Which of 13 crystals of space group Cm that contain phosphorus has a Debye temperature of 343.2 K, within 20.0 K? We calculate the Debye temperature with MACE-MPA-0 in MACE 0.3.16, one candidate at a time. The table below gives the volume per atom for each candidate, taken from earlier calculations.

```
candidate      volume per atom (Å³)
Na2Mg2SbP                    29.233
Al4As2PN                     18.814
Al5As4P                      22.811
In5As4P                      29.017
AlB5As2P4                    13.537
AlGaInP3                     22.725
Al5Ga3As7P                   23.131
TaCrWAsP2                    14.784
B3AsPN                       10.626
AlGa3In2As3P3                24.036
Al8As7P                      23.023
B4PN3                         7.487
Ga5As4P                      23.042
```

Earlier results show that, for crystals of space group Cm that contain phosphorus, the Debye temperature is mostly lower where the volume per atom is larger. This is the rule we use to pick candidates.

The first candidate is B3AsPN, and its Debye temperature comes out at 744.9 K. That is too high, so next we take a crystal with a larger volume per atom: AlGaInP3, whose volume per atom is 22.725 Å³. It gives 384.1 K. Joining the last two results with a straight line points to a volume per atom of about 24.097 Å³. Among the remaining crystals, AlGa3In2As3P3 is closest with 24.036 Å³. It yields 311.7 K. A straight line through the last two results puts the target at a volume per atom of about 23.466 Å³. Of the candidates left, Al5Ga3As7P comes nearest (23.131 Å³), and it gives 347.4 K. That makes this crystal the one we wanted, and the search is done.